Target: an ionisation energy of 7.996 eV, within 0.200 eV, from a pool of 13 films with (100) faces. Each run covers one candidate, using HSE06@PBE in GPAW 26.7.0. Prior to these calculations, each structure was relaxed using PBE. From earlier calculations, the band gap of every candidate is already known:

| candidate | crystal structure | film | band gap (eV) |
|---|---|---|---|
| HfO2(100) | P4_2/mnm | 9.7 Å | 5.979 |
| Zr2SiSnO8(100) | I-4m2 | 3.4 Å | 4.078 |
| CaMgH4(100) | P2_1/m | 11.5 Å | 3.764 |
| MgSiN2(100) | Pna2_1 | 13.3 Å | 3.486 |
| Mg2ClF3(100) | – | 9 Å, Cl at the surface | 4.677 |
| ZnCd2Se3(100) | I-4m2 | 4.3 Å | 2.760 |
| MgZnF4(100) | Cmmm | 6.7 Å | 6.646 |
| GaInN2(100) | Pmn2_1 | 8.5 Å | 1.667 |
| HfSnO4(100) | Cmmm | 13.7 Å | 2.982 |
| AlGa2SbAs2(100) | Imm2 | 8.4 Å | 1.318 |
| Ga2AsP(100) | Pmn2_1 | 5.9 Å | 1.617 |
| CO2(100) | P4_12_12 | 4.1 Å | 6.926 |
| Si5Ge(100) | Imm2 | 3.9 Å, H-capped | 2.870 |

The choice is guided by earlier results for films with (100) faces: where the band gap is larger, the ionisation energy is mostly higher as well. For Ga2AsP(100), the first candidate, the result is 5.877 eV. Below target, so we choose a larger band gap. MgSiN2(100) (3.486 eV) gives 5.709 eV. The rule of thumb fails for MgSiN2(100), whose result moved away from the target. Band gap is not everything, so we keep going. With the result too low, we turn to HfO2(100), which has a larger band gap (5.979 eV). Result: 8.985 eV. A straight line through the last two results puts the target at a band gap of about 5.226 eV. Of the candidates left, Mg2ClF3(100) comes nearest with 4.677 eV, and it gives 8.217 eV. The linear estimate from the last two results is a band gap of about 4.302 eV. Zr2SiSnO8(100), with 4.078 eV, is nearest among those left and gives 7.864 eV. With this result, the crystal that was looked for is found after five runs.